We search 12 crystals that contain calcium for a density of 2.7 g/cm³, within 0.2 g/cm³, running PET-OMAD-S in UPET 0.3.1 on a single candidate at each step. Below, each candidate appears with its known mean atomic mass.

```
candidate,structure,mean atomic mass (u)
Ca2LiOsO6,Fm-3m,37
CaTl2Sn,P4/mmm,142
BaCaHf2O6,P4/mmm,63
Ca2TiSnO6,Pmm2,34
Ca3SbAs,Pm-3m,63
Ca4Te3S,Pm-3m,72
BaCaSi4,C222_1,48
CaPd2P2,Fmmm,63
CaSi2,P6/mmm,32
CaMg2Bi2,P-3m1,101
Ca4IBr7,Cm,71
CaHCl,P6_3/mmc,26
```

Among crystals that contain calcium, a higher mean atomic mass mostly goes with a higher density, according to earlier results. The search uses this to choose among the candidates.

The search begins with Ca3SbAs. Its density comes out at 3.3 g/cm³.

Too high, so we turn to BaCaSi4, whose mean atomic mass of 48 u is lower. It gives 3.5 g/cm³.

Contrary to the rule of thumb, BaCaSi4 lands further from the target, which shows that the mean atomic mass is not the only factor. We continue. Since the value is too high, the next choice is Ca2TiSnO6, with a lower mean atomic mass of 34 u. The calculation returns 4.5 g/cm³.

The value for Ca2TiSnO6 departs from the target instead of approaching it, so the mean atomic mass alone does not guide the search reliably. Further candidates follow. To bring the result down toward the target, we choose a lower mean atomic mass: CaHCl with 26 u, giving 2.6 g/cm³.

CaHCl meets the target with 2.6 g/cm³, after four runs.